This report covers a search for the biaxial strain in the (110) plane that gives ZnCu2GeSe4 (I-42m) a density of 5.54 g/cm³ within 0.01 g/cm³, based on r2SCAN calculations in the unnamed code. Runs can only be made at the following settings: 0, +0.75, +1.5 and +2.25 %.

A first run at +0.75 % gives a value of 5.49 g/cm³. Status: the value is too low. It is known that stretching a crystal usually lowers its density. Setting 0 % lies on the side this indicates, and its result is 5.54 g/cm³. This is within tolerance of the target, and the search ends.